The task: find the share of Zn replaced by Mg at which ZnSe (wurtzite) has a lattice parameter a of 4.15 Å, to within 0.01 Å. Each run is a PET-OMAD-S calculation in UPET. Keep in mind that runs can be done at 0, 25, 50, 75 and 100 % and nowhere in between.

The search begins at 50 %, which gives 4.08 Å.
We are too low, and a single run says nothing about the direction. So we also run at 0 %, which gives 3.98 Å.
A straight line through the last two runs reaches the target at about 85 %. The nearest available setting is 75 %, which gives 4.15 Å.
That is close enough to 4.15 Å, so we stop.